Which of 12 crystals of space group R-3m has a mean nearest-neighbour distance of 3.261 Å, within 0.040 Å? We calculate the mean nearest-neighbour distance candidate by candidate with r2SCAN in VASP. The mean atomic mass is already known for every candidate. The table lists it:

```
candidate  mean atomic mass (u)
KHF2                       19.5
Ag3P                       88.6
Hf5Al2C3                   98.2
LaCuSe2                    90.1
In2TeO                     93.3
YOF                        41.3
TiCd                       80.1
NbAg                      100.4
Pb4TeSe3                  149.2
SnPb4Te5                  158.6
Ti3V2N5                    31.6
Y6ScInN8                   50.3
```

For crystals of space group R-3m, earlier results link a higher mean atomic mass with a larger mean nearest-neighbour distance in most cases. The next choice relies on this.

We begin with Ag3P and find 2.391 Å.

This is too low, so we take a crystal with a higher mean atomic mass next: SnPb4Te5, whose mean atomic mass is 158.6 u. It gives 3.244 Å.

With its value inside the tolerance around the target of 3.261 Å, this crystal completes the search after two runs.